Finding a crystal with a given surface energy among films with (100) faces that contain nickel

We have 9 films with (100) faces that contain nickel. We want one with a surface energy of 0.6 J/m², give or take 0.1 J/m². Each candidate is calculated separately with MEAM in LAMMPS 22 Jul 2025.

We start from what earlier calculations give us. That is the mean nearest-neighbour distance of every candidate, listed below.

| candidate | crystal structure | film | mean nearest-neighbour distance (Å) |
|---|---|---|---|
| Ni3Pt(100) | C2/m | 12.7 Å | 2.50 |
| NiCu2(100) | Immm | 6.2 Å | 2.46 |
| Ni5Pd(100) | C2/m | 3.8 Å | 2.42 |
| Ni3Cu(100) | I4/mmm | 5.3 Å | 2.47 |
| Ni4Pt3(100) | C2/m | 10.7 Å | 2.54 |
| Al5Ni(100) | C2/m | 13.3 Å | 2.62 |
| Fe2CoNi3(100) | C2 | 4.1 Å | 2.43 |
| Ni3Cu4(100) | C2/m | 12.3 Å | 2.48 |
| NiPd(100) | C2/m | 12.8 Å | 2.57 |

Among films with (100) faces that contain nickel, earlier results link the two properties. A larger mean nearest-neighbour distance mostly comes with a lower surface energy. That guides the next choice. First up is Ni5Pd(100), which gives 1.9 J/m². The result is too high, so the next mean nearest-neighbour distance should be larger. Al5Ni(100) has 2.62 Å. It gives 0.6 J/m². This is close enough to 0.6 J/m². So this crystal is the one we wanted.